## Screening crystals of three elements for a target effective hole mass

This section reports on a search among 10 crystals of three elements for one with an effective hole mass of 0.460 mₑ, with a tolerance of 0.050 mₑ. Each candidate is calculated in turn with mBJ in VASP. Structural relaxation had been carried out in advance with r2SCAN, and the resulting geometries were used as given.

Earlier calculations provide the minimum direct gap for every candidate, as set out in the following table.

| candidate | minimum direct gap (eV) |
|---|---|
| YIn4N5 (I4/m) | 1.85 |
| Ag3AsSe3 (R3c) | 1.58 |
| Ta3NbN4 (C2) | 1.00 |
| GeSnO4 (Cmmm) | 2.96 |
| MgCdO2 (Pmmn) | 3.33 |
| Na4HgAs2 (R-3m) | 1.81 |
| Cd5Se4S (R3m) | 1.95 |
| In2TeSe (Fmmm) | 0.33 |
| Al2BN3 (P6_3mc) | 5.59 |
| Ga2InSb3 (Imm2) | 0.51 |

Within crystals of three elements, earlier results suggest that the effective hole mass is mostly larger where the minimum direct gap is larger. The candidates are chosen with this in mind. The search started from In2TeSe, for which the calculated effective hole mass is 0.362 mₑ. The last result is too low, so a crystal with a larger minimum direct gap was taken next: Ga2InSb3, with a minimum direct gap of 0.51 eV. It gave 0.087 mₑ. Contrary to the guiding tendency, Ga2InSb3 led away from the target, which suggests that factors other than minimum direct gap play a part. Further candidates are examined below. Because the result is too low, a candidate with a larger minimum direct gap followed, namely Ag3AsSe3 with 1.58 eV. The calculated value is 0.458 mₑ. The result matches the target of 0.460 mₑ, so this is the crystal that was looked for.